The task is to identify, among 12 crystals that contain carbon, one with a mean nearest-neighbour distance of 2.08 Å within 0.02 Å. Calculations with PBE in VASP are carried out for one candidate at a time.

For all candidates the mean atomic mass is available in advance. The values are as follows.

```
candidate	mean atomic mass (u)
NbCr4MoC6 (P-6m2)	39.1
Sc2BC2 (I4/mmm)	24.9
Si5GeC2 (Cm)	29.6
HfTa6SiC4 (P-6m2)	111.7
Zr2Nb2MoC5 (R-3m)	52.4
Li4Tl2SeC (R-3m)	65.9
LuFeC2 (Amm2)	63.7
VWPC (R3m)	69.4
Hf2Ti2CN3 (R-3m)	63.3
ZrNbCN (R3m)	52.5
TiSi2C3 (P6_3mc)	23.3
Zr3AlC2 (P6_3/mmc)	54.1
```

Among crystals that contain carbon, earlier results indicate that a higher mean atomic mass mostly goes with a larger mean nearest-neighbour distance. The selection of candidates is guided accordingly.

The first candidate is Zr3AlC2, whose mean nearest-neighbour distance comes out as 2.42 Å. As the value is too high, the search moved to a lower mean atomic mass, taking TiSi2C3 (23.3 u). The outcome was 1.92 Å. From a linear estimate through the last two points, a mean atomic mass of about 33.2 u is expected to meet the target. Si5GeC2, with 29.6 u, lies closest, and it gave 1.93 Å. The last result is too low, so a crystal with a higher mean atomic mass was taken next: NbCr4MoC6, with a mean atomic mass of 39.1 u. It gave 2.08 Å. As this agrees with the target of 2.08 Å, the crystal in question is the one sought, found after four runs.